The task was to find a crystal with a band gap of 2.602 eV, within 0.100 eV, among 16 crystals with the wurtzite structure. Calculations used HSEsol in VASP, one crystal after another. A prior relaxation with r2SCAN supplied the crystal structures.

The mean atomic mass did not need calculating. It was known for all candidates, as follows.

```
candidate,mean atomic mass (u)
AlSb,74.37
CdS,72.23
HgS,116.33
InN,64.41
AlP,28.98
ZnO,40.69
BSb,66.28
GaSb,95.74
InAs,94.87
GeC,42.32
MgS,28.18
CdTe,120.00
ZnS,48.72
CdO,64.20
SiSn,73.40
GaAs,72.32
```

Among crystals with the wurtzite structure, a higher mean atomic mass had mostly gone with a smaller band gap in earlier results. We used this to choose. The search began with GaAs, which gave 1.254 eV. Below the target. A crystal with a lower mean atomic mass was needed. We took ZnO (40.69 u), which gave 2.368 eV. We drew a straight line through the last two results. It reached the target at a mean atomic mass of about 34.05 u. The closest remaining candidate was AlP (28.98 u). It gave 2.595 eV. That result lay within the tolerance. This was the crystal looked for, found after three runs.